# Searching among films that contain tellurium for a given work function

We search 11 films that contain tellurium for a work function of 4.742 eV, within 0.040 eV, calculating one candidate at a time with PBEsol in the unnamed code.

The following table gives the mean nearest-neighbour distance of every candidate, as found in earlier calculations.

\begin{tabular}{lrrr}
\hline
candidate & crystal structure & film & mean nearest-neighbour distance (Å) \\
\hline
Pd3PtTe2Se2(10-10) & – & 7 Å, Se at the surface & 2.6600 \\
AuPd2Te6(10-10) & P-31m & 12.3 Å & 2.6345 \\
Pt2TeSe(10-10) & – & 7 Å, Se at the surface & 2.6959 \\
Pd3PtTe4(10-10) & P-3m1 & 10.8 Å & 2.7292 \\
GeBi2Te2Se2(10-11) & R-3m & 7.1 Å & 2.7594 \\
La2SbTe3(100) & P4/nmm & 11.1 Å & 3.1434 \\
Pb3Te2S(100) & I4/mmm & 6.7 Å & 2.9762 \\
Cd4TeS3(11-20) & R-3m & 9.7 Å & 2.6489 \\
InPb4Te5(110) & I4/mmm & 12.8 Å & 3.0392 \\
In4Te3(10-11) & R-3m & 11.1 Å & 2.9847 \\
Ag4TeSe5(110) & I4/m & 6.2 Å & 2.6386 \\
\hline
\end{tabular}

Within films that contain tellurium, those with a larger mean nearest-neighbour distance have in earlier results mostly shown a smaller work function, so the mean nearest-neighbour distance serves as a guide when choosing among the candidates. We start with In4Te3(10-11) and obtain a work function of 4.229 eV. The value is too low. A smaller mean nearest-neighbour distance should help, so we take Pd3PtTe4(10-10), whose mean nearest-neighbour distance is 2.7292 Å, and obtain 4.745 eV. The search is thus finished after two runs, since this crystal is the one we set out to find.